Here the question is at what pressure the maximum zone-centre phonon frequency without LO shift of Cu2O (Pn-3m) comes to 828.97 cm⁻¹ within 6.00 cm⁻¹, and it is answered by rigid-ion Morse calculations run in LAMMPS 22 Jul 2025. Only the settings 0, 2.5, 5 and 7.5 GPa were accessible in the calculations.

A value of 705.93 cm⁻¹ is obtained in the first run, at 0 GPa. At the outermost setting the value already fell short of the target, which leaves settings on one side only. Of these, 2.5 GPa is run next, with a result of 750.62 cm⁻¹. A linear estimate from the last two points puts the target near 6.9 GPa, so the next run is at 7.5 GPa, the closest available setting. It yields 828.95 cm⁻¹. The result meets the target of 828.97 cm⁻¹ within the tolerance, which ends the search.